We determine the biaxial strain in the (001) plane for which the mean nearest-neighbour distance of SnPb5Se2S4 (P1) comes to 2.936 Å, within 0.002 Å, by a sequence of calculations with PET-OMat-S in UPET 0.3.1. At settings other than -0.5, 0, +0.5 and +1 %, no runs could be done.

A first run is made at 0 %. It gives 2.951 Å. The value lies above the target. To establish the direction of change, a further run is made at −0.5 %, which yields 2.971 Å. A linear estimate from the last two results places the target near +0.38 %. The run is made at +0.5 %, the closest available setting, and yields 2.935 Å. This lies within the tolerance, and the search ends after three runs.